The density of MgSnTeSe (P-6m2) should come to 4.31 g/cm³ (tolerance 0.01 g/cm³). The pressure is varied, and each setting is calculated with LDA in SIESTA. The available settings are 0, 0.5, 1 and 1.5 GPa, and no others can be run.

Starting at 0 GPa, the calculation gives 4.19 g/cm³. Pressure raises the density. With the value too low, that points to 0.5 GPa as the next setting. Result: 4.25 g/cm³. On a linear estimate the target lies at about 1.00 GPa. The closest setting that can be run is 1 GPa: 4.31 g/cm³. This meets the target of 4.31 g/cm³. Search ends.